This entry searches 10 crystals of four elements for an effective hole mass of 0.393 mₑ. A deviation of 0.050 mₑ is accepted. Each candidate is calculated in turn with PW91 in SIESTA. These calculations start from structures relaxed with PBEsol.

The table below lists one value per candidate. That value is the band gap, taken from earlier calculations.

```
candidate           band gap (eV)
HfSnPb2O6 (P4/mmm)          2.407
SiGe4SnN8 (R3m)             1.542
BaV2Ni2O8 (R-3)             1.180
YScAlN3 (I4mm)              0.337
AlB2PN2 (Cm)                1.016
Sc2GaInO6 (P-3m1)           2.215
Cs2LiAgCl4 (P4mm)           2.876
Zr2HfSnO8 (I-4)             3.762
YScAlN3 (C2/c)              0.526
Na2Zn2SeC (P4mm)            0.554
```

Earlier results for crystals of four elements show a trend. Those with a larger band gap mostly have a larger effective hole mass. This guides the choice of candidate.

The search starts with Na2Zn2SeC. The result is 0.779 mₑ.

The target is lower. Hence YScAlN3 (I4mm) is tried, whose band gap is smaller at 0.337 eV. Its value is 0.390 mₑ.

The crystal matches the target within the tolerance. No further candidates are needed.